Question: at which biaxial strain in the (0001) plane does the density of Ni3N (P6_322) reach 8.035 g/cm³, within 0.010 g/cm³? The answer is obtained from PBE calculations in Quantum ESPRESSO. Calculations are available only at -2, -1, 0, +1 and +2 %.

Starting at 0 %, the value obtained is 7.973 g/cm³. It is known that stretching a crystal usually lowers its density. As the value so far is too low, the search continued with -1 %. The result was 8.041 g/cm³. This meets the target: at -1 %, the value is 8.041 g/cm³. The search took two runs. The setting for exactly 8.035 g/cm³, interpolated from the runs, is about -0.91 %.